The density of PbTiO3 (cubic perovskite) was to be brought to 8.40 g/cm³, within 0.02 g/cm³, by choice of the pressure. The runs used PBEsol in CP2K 2026.2. Only the settings 0, 2.5, 5, 7.5 and 10 GPa were available for the runs.

The search began at 0 GPa, which gave 8.19 g/cm³. So far the value had been too low. It is known that pressure raises the density. On that basis 2.5 GPa was chosen next, and it gave 8.29 g/cm³. A linear estimate from the last two runs put the target at about 5.3 GPa. The run was made at 5 GPa, the nearest available, and gave 8.40 g/cm³. The value lay within the tolerance, which ended the search.